I had 9 crystals of space group R-3m that contain tellurium and wanted one with a band gap of 1.105 eV, give or take 0.050 eV. Using PBE in VASP, I calculated the band gap for one candidate after another.

Before choosing, it helps to look at the volume per atom of the candidates, which earlier calculations have already supplied. The table below gathers them.

\begin{tabular}{lr}
\hline
candidate & volume per atom (Å³) \\
\hline
Pb2TeS & 31.0 \\
GaInTe2 & 28.5 \\
LiBiTe2 & 30.0 \\
Pb2TeO & 25.6 \\
KLaTe2 & 39.7 \\
AuSbTe2 & 27.8 \\
Pb2TeSe & 32.4 \\
NaYbTe2 & 31.3 \\
Al2TeN & 15.9 \\
\hline
\end{tabular}

For crystals of space group R-3m that contain tellurium, earlier results show a clear tendency: a larger volume per atom mostly comes with a larger band gap. I let this guide the choice. I began with NaYbTe2 and got 1.262 eV. Since the value is too high, I chose LiBiTe2, with a volume per atom of 30.0 Å³, which is smaller. The result is 1.078 eV. That meets the target of 1.105 eV, so this crystal is the one.